Step by step: reaching a chosen minimum direct gap in MgZn2CdS4 (P3m1) by changing the thickness of a film with (11-20) faces

Using PBEsol in GPAW, we calculate the minimum direct gap of MgZn2CdS4 (P3m1) at several settings of the thickness of a film with (11-20) faces, looking for the one that gives 2.89 eV within 0.03 eV. Runs are available at 3.9, 5.9, 7.8 and 9.8 Å and at no other settings.

The first run, at 5.9 Å, gives 2.62 eV.

The value is below the target, but a single run does not show the direction. A second run at 3.9 Å gives 2.90 eV. This is within the tolerance of the target, so the search ends here after two runs.